Target: a minimum direct gap of 0.464 eV ± 0.010 eV for InP (zinc blende), by adjusting the biaxial strain in the (111) plane. Calculations: PBE, Elk. The geometries used here were relaxed with PBEsol in a separate step. Runs are restricted to -1.5, -0.75, 0, +0.75 and +1.5 %, and no other settings can be requested.

The first run, at 0 %, gives 0.672 eV.
That is too high, and one run does not show which way to go, so a second run is made at -1.5 %. It gives 0.712 eV.
That moved away from the target. We turn around and run at +1.5 %, which gives 0.460 eV.
This matches the target of 0.464 eV within tolerance. The search stops after three runs.
An interpolation between the runs puts the exact value of 0.464 eV at about +1.472 %.

The following table gives every run from this page in the order it was made.

```
strain (%)  minimum direct gap (eV)
0                             0.672
-1.5                          0.712
1.5                           0.460
```